## Control of volume per atom in Mg2TiGeO6 (R3) by biaxial strain in the (0001) plane

Using MACE-MPA-0 in MACE 0.3.16, runs at several settings of the biaxial strain in the (0001) plane are made until the volume per atom of Mg2TiGeO6 (R3) lies within 0.010 Å³ of 10.316 Å³. Calculations are available only at -0.5, 0, +0.5 and +1 %.

The first run, at -0.5 %, gives 10.287 Å³.

Given that stretching a crystal usually gives it more volume and that the present value is too low, the next run uses 0 %. Its result is 10.357 Å³. None of the available settings gives a result within the tolerance. The target 10.316 Å³ lies between the results of the neighbours -0.5 % and 0 %. The closer one is -0.5 %, at 10.287 Å³. A linear estimate places the target at about -0.29 %.